A search was undertaken among 16 crystals that contain aluminium for a Young's modulus of 74.0 GPa, within 6.0 GPa. Candidates are treated individually, with PET-OMat-S in UPET. Earlier calculations give the following values of the volume per atom for the candidates.

```
candidate               volume per atom (Å³)
ZnAlPdPt5 (I2_12_12_1)                15.049
Al2In6SbN7 (Cm)                       16.434
AlFe6SbN2 (Fm-3m)                     10.864
BaAl9FeNi (P-6m2)                     18.216
TiAl2GaSb2As2 (Pmm2)                  27.176
Al2Ga2InSb5 (Cm)                      31.317
LiAlSn2P4 (I-4)                       23.392
LiAlAg2 (Heusler)                     15.909
Sc2Al2Sn (P4/mbm)                     20.837
GaAlAs2 (Pmn2_1)                      23.672
CaMgAl8Co2 (Cmmm)                     17.911
TiTaAl4 (Amm2)                        16.031
Al4NiPt2Ru (Cmmm)                     13.692
Al3Ga3Sb4As2 (Pm)                     27.967
TaAl2Co (P4/mmm)                      14.476
Al6Sb3AsP2 (Pmm2)                     25.631
```

For crystals that contain aluminium, a larger volume per atom has mostly been accompanied by a lower Young's modulus in earlier results. This relation is used to direct the search.

The search started from TaAl2Co, for which the calculated Young's modulus is 201.0 GPa.

The result lies above the target. Accordingly, Al3Ga3Sb4As2 was selected, whose volume per atom of 27.967 Å³ is larger. Its calculation yielded 76.0 GPa.

This identifies the crystal sought, and no further candidates need to be examined.